Here we search 10 crystals that contain selenium for one with a Debye temperature of 220.7 K, accepting a deviation of 6.0 K. The calculations, made one candidate at a time, use PET-OMAD-S in UPET 0.3.1. For every candidate the mean atomic mass is already known, as listed in the following table.

```
candidate     structure  mean atomic mass (u)
RuSe2              Pnnm                 86.34
Ga2CdSe4            I-4                 81.11
GaCuSeS             P-4                 61.08
Zn2Cd4Te3Se3       P3m1                100.01
Cd4Te3Se           Amm2                113.93
Cd5SeS4              Cm                 76.93
Hg2SeS             P3m1                128.05
Zn3BeSe4          P-43m                 65.13
Ge2Sn2TeSe3      P4/mmm                 93.40
Zn2HgTe2Se        I-4m2                110.92
```

Within crystals that contain selenium, earlier results show that the Debye temperature is mostly lower when the mean atomic mass is higher. This observation guides the choice that follows.

We begin with RuSe2. Its Debye temperature comes out as 393.2 K. The result exceeds the target. Following the rule of thumb, we move to a higher mean atomic mass and calculate Hg2SeS, whose mean atomic mass is 128.05 u. The result is 147.6 K. A straight line through the last two results places the target at a mean atomic mass of about 115.64 u. Of the remaining candidates, Cd4Te3Se comes nearest, with 113.93 u, and it gives 160.3 K. The result falls short of the target. Following the rule of thumb, we move to a lower mean atomic mass and calculate Zn2Cd4Te3Se3, whose mean atomic mass is 100.01 u. The result is 183.4 K. Because this is too low, the next run is for Ge2Sn2TeSe3, a crystal with a lower mean atomic mass (93.40 u). It yields 221.8 K. With this result we have found the crystal we were looking for, and no further candidates need to be examined.